### Adjusting biaxial strain in the (001) plane to reach a chosen density in NiMo (P4/mmm)

For NiMo (P4/mmm), I searched for the biaxial strain in the (001) plane that brings the density to 10.37 g/cm³ ± 0.01 g/cm³. All runs used LDA in CP2K. Calculations can be carried out at -0.8, 0, +0.8 and +1.6 % and at no other setting.

I began with a run at 0 %, which gave 10.32 g/cm³.

At this point the result is too low. I know that stretching a crystal usually lowers its density, so the next setting to try is -0.8 %. It gave 10.37 g/cm³.

The result lies within the tolerance of the target, so no further runs are needed.